The task is to find the biaxial strain in the (001) plane at which the density of ZnS (zinc blende) reaches 4.242 g/cm³, within 0.007 g/cm³. PET-OMAD-S calculations in UPET provide the answer. We can run calculations only at -2, -1, 0, +1 and +2 %.

We start at 0 % and obtain 4.209 g/cm³. The current result is too low, and stretching a crystal usually lowers its density. The search therefore tries -1 % next and obtains 4.243 g/cm³. This is close enough to 4.242 g/cm³ to meet the tolerance, so no further runs follow.